At which biaxial strain in the (001) plane does the strain normal to the plane of AlCuSiSe4 (I-4) come to 1.1 %, within 0.3 %? We find out with PBE in the unnamed plane-wave code. Only a fixed set of settings is available: -3, -1.5, +1.5 and +3 %.

The search starts at -3 %, with a result of 2.7 %. Here a crystal that is stretched in a plane usually gets thinner across it. Our result is too high, so -1.5 % is the sensible next step. It yields 1.3 %. That is close enough to 1.1 %, and we stop here after two runs.